The volume per atom of CrFeB4 (P-6m2) depends on the strain along [1-100] under uniaxial stress. We look for the strain along [1-100] under uniaxial stress at which it equals 7.81 Å³, within 0.01 Å³. All runs use PET-OMat-S in UPET. Only the settings -2, -1, 0, +1 and +2 % are available for the calculations.

The first run is at 0 %. It gives 7.86 Å³. We have a value that is too high. It is known that stretching a crystal usually gives it more volume. That points the search toward -2 %. With -2 % we obtain 7.77 Å³. From the last two points, a straight line predicts the target at roughly -1.1 %. We choose -1 %, which is closest. The result is 7.81 Å³. This lies within the tolerance, so we are done.